Searching among crystals of space group P2/m for a prescribed longitudinal speed of sound

Using MACE-MPA-0 in MACE 0.3.16, we calculate the longitudinal speed of sound of 13 crystals of space group P2/m in sequence until one reaches 8.384 km/s within 0.100 km/s. For each candidate, the mean nearest-neighbour distance is known from earlier calculations and is listed below.

```
candidate     mean nearest-neighbour distance (Å)
Co3NiTe4                                     2.63
MnFeNi3Pd3                                   2.60
HfTaC2                                       2.26
Y2Sc2AlInP6                                  2.70
Y2Sc2AlInAs6                                 2.79
AlAgPt2W12                                   2.56
SrZrNbPbO6                                   2.19
Y2Sc2AlInN6                                  2.27
MnFeCoNi                                     2.50
ScAl2InN4                                    2.13
Ta12AlAgPt2                                  2.65
Ge4Te2SeS                                    2.83
Mg2ZnGeO4                                    2.15
```

The choice of the next candidate follows a trend seen in earlier results for crystals of space group P2/m: a larger mean nearest-neighbour distance mostly accompanies a lower longitudinal speed of sound.

1. Starting with MnFeCoNi, we obtain a longitudinal speed of sound of 5.642 km/s.
2. The result falls short of the target. We turn to ScAl2InN4, whose mean nearest-neighbour distance is smaller at 2.13 Å, and obtain 8.405 km/s.

With the target of 8.384 km/s met, this crystal is the one sought, found after two runs.